### Searching crystals that contain phosphorus for a chosen shear modulus

We look for a crystal among 11 crystals that contain phosphorus with a shear modulus of 23 GPa. A deviation of up to 3 GPa is accepted. Each candidate is calculated separately with UPET at the PET-MAD-S 1.6 level.

The formation energy of every candidate is already known from earlier calculations. Here they are.

\begin{tabular}{lrr}
\hline
candidate & structure & formation energy (eV/atom) \\
\hline
AlSbPN & R3m & -0.009 \\
TaNbAsP & Cm & -0.893 \\
GaIn4As3P2 & Imm2 & -0.379 \\
Al3P2N & Imm2 & -0.847 \\
BaIn2P2 & P6\_3/mmc & -0.776 \\
ZnAl2P2I2 & P1 & -0.464 \\
Ga2InSbP2 & Imm2 & -0.325 \\
GaB2P3 & P3m1 & -0.280 \\
GaIn3Sb2P2 & Fmm2 & -0.256 \\
AlGa2InSb3P & P1 & -0.246 \\
Al2Ga4As3P3 & P1 & -0.535 \\
\hline
\end{tabular}

The choice is guided by earlier results for crystals that contain phosphorus. They show that a higher formation energy mostly comes with a lower shear modulus. The search begins with Ga2InSbP2, which gives 34 GPa. The result is above the target. The next candidate should have a higher formation energy. We take AlGa2InSb3P, whose formation energy is -0.246 eV/atom, and get 28 GPa. Too high. We move to a higher formation energy and try AlSbPN (-0.009 eV/atom). The result is 24 GPa. The result is close enough to the target. So this crystal is the one we wanted.